# Finding a crystal with a wanted band gap among crystals of three elements

Goal of this workflow: among 10 crystals of three elements, find one whose band gap is within 0.2 eV of 3.5 eV. The candidates are calculated one at a time in VASP 6.6.1 at the HSE06 level. The structures used here were relaxed beforehand with r2SCAN.

For every candidate the mean atomic mass is known in advance, as shown here.

<table>
<tr><th>candidate</th><th>structure</th><th>mean atomic mass (u)</th></tr>
<tr><td>ScGaN2</td><td>P3m1</td><td>36</td></tr>
<tr><td>Al7InAs8</td><td>P-3m1</td><td>56</td></tr>
<tr><td>ZnIn2Se4</td><td>I-4</td><td>87</td></tr>
<tr><td>AlB3N4</td><td>P-43m</td><td>14</td></tr>
<tr><td>ZnSnP2</td><td>I-42d</td><td>62</td></tr>
<tr><td>AlPbP</td><td>P3m1</td><td>88</td></tr>
<tr><td>ZrP2S6</td><td>Fdd2</td><td>38</td></tr>
<tr><td>Ca2TeSe</td><td>P-6m2</td><td>72</td></tr>
<tr><td>AlGa5N6</td><td>R3</td><td>38</td></tr>
<tr><td>ZnBeS2</td><td>I-42d</td><td>35</td></tr>
</table>

Earlier results for crystals of three elements show that those with a higher mean atomic mass mostly have a smaller band gap. This guides which candidate to try next. First up is Ca2TeSe. The calculation gives a band gap of 3.1 eV. Since we fell short, the next choice is ZnSnP2, with a lower mean atomic mass of 62 u. Its result is 1.7 eV. The result for ZnSnP2 moved away from the target, against the rule of thumb, so mean atomic mass is clearly not the only thing that matters. We need to go up, so we try ScGaN2, whose mean atomic mass of 36 u is lower. The calculation gives 3.4 eV. That matches 3.5 eV within the tolerance, so this crystal is the one, found after three runs.